The question was at which thickness of a film with (10-10) faces the density of states near the Fermi level of NiPd (R-3m) reaches 1.760 states/eV per atom, to within 0.006 states/eV per atom. I've tried to answer it with PBEsol calculations in VASP. We can run at 3.8, 4.6, 5.4 and 6.1 Å, but not at anything in between or beyond those.

Starting at 4.6 Å, I obtained 1.694 states/eV per atom. That is below the target. To see which way the value moves, a second run was needed, and at 5.4 Å it gave 1.689 states/eV per atom. That step went the wrong way, so the next run was at 3.8 Å, on the other side. It gave 1.764 states/eV per atom. That falls within the tolerance, so no further runs were needed.